## Finding the pressure that gives SiGeO4 (Cmmm) a chosen density

The target is a density of 5.235 g/cm³ for SiGeO4 (Cmmm), with a tolerance of 0.008 g/cm³. Runs with SevenNet-l3i5 in SevenNet are made at different values of the pressure until it is met. No settings other than 0, 2, 4, 6 and 8 GPa can be run.

The initial run is made at 6 GPa and gives 5.313 g/cm³. The value so far is too high. It is known that pressure raises the density. The next run therefore uses 2 GPa, which gives 5.232 g/cm³. This lies within the tolerance of the target, and the search ends. The exact target of 5.235 g/cm³ would correspond to about 2.15 GPa, by interpolation between the runs.